For Sr2ZrHfO6 (P4/mmm), the pressure is sought at which the lattice parameter c amounts to 4.111 Å, with a tolerance of 0.008 Å. Calculations with PET-OMat-S+D3(BJ) in UPET serve to find it. The settings open to calculation are restricted to 0, 5, 10 and 20 GPa.

The starting point is 0 GPa, for which 4.133 Å is found. Because the current result is too high and pressure usually shortens the lattice parameters, the search proceeds to 10 GPa. The value found there is 4.058 Å. A straight line drawn through the last two points meets the target at about 2.9 GPa. The next run is carried out at the nearest available setting, 5 GPa, with the result 4.093 Å. Between 0 GPa and 5 GPa, which are adjacent among the available settings, the result passes through the target of 4.111 Å. Neither setting, however, gives a value within the tolerance. The nearest value, 4.093 Å, is found at 5 GPa, and a straight line between the two results meets the target at about 2.8 GPa.